# Finding the strain along [0001] under uniaxial stress at which Cs3BrCl2 (P-6m2) reaches a target minimum direct gap

We seek the strain along [0001] under uniaxial stress at which the minimum direct gap of Cs3BrCl2 (P-6m2) reaches 4.49 eV within 0.01 eV, using calculations with PBEsol in VASP. Computations were restricted to -0.8, 0, +0.8 and +1.6 %.

At 0 %, the first run yields 4.46 eV.

The result is below the target. To find the direction, a second run is made at +1.6 %, which gives 4.39 eV.

From a straight line through the last two results, the target lies at about −0.69 %. We run at −0.8 %, the nearest setting available, and obtain 4.49 eV.

This meets the target within tolerance, which ends the search.

The following table collects all runs from the preceding description, in the order in which they were made.

| strain (%) | minimum direct gap (eV) |
|---|---|
| 0 | 4.46 |
| 1.6 | 4.39 |
| −0.8 | 4.49 |